We screen 10 crystals of four elements for an effective hole mass of 1.4 mₑ, with a tolerance of 0.1 mₑ. Each calculation uses AM05 in SIESTA and treats a single candidate. All structures had been relaxed with PBEsol before these calculations.

Previous calculations provide the band gap for all candidates. The table below collects them.

| candidate | structure | band gap (eV) |
|---|---|---|
| Ba10P5Br4Cl | R-3m | 1.43 |
| YSc6Ga3N10 | Pm | 0.76 |
| Al2GaIn3N6 | P31m | 0.89 |
| Al2Ga3InN6 | P31m | 2.20 |
| SrZr2PbO6 | I-42m | 3.35 |
| BaHfAl2O6 | Imm2 | 3.80 |
| ZrTiPb2O6 | P4/mmm | 1.66 |
| GaIn2BAs4 | I-4 | 0.64 |
| Sr3Zr2TiO9 | Cmmm | 2.50 |
| Ba3ZrTi2O9 | P-3m1 | 2.09 |

Earlier results for crystals of four elements show that a larger band gap mostly goes with a larger effective hole mass. This trend guides the choice of candidates. We start with SrZr2PbO6, which gives 1.7 mₑ. The value lies above the target, so we move to a smaller band gap. Sr3Zr2TiO9 has 2.50 eV and gives 1.4 mₑ. Sr3Zr2TiO9 gives 1.4 mₑ. This satisfies the target of 1.4 mₑ.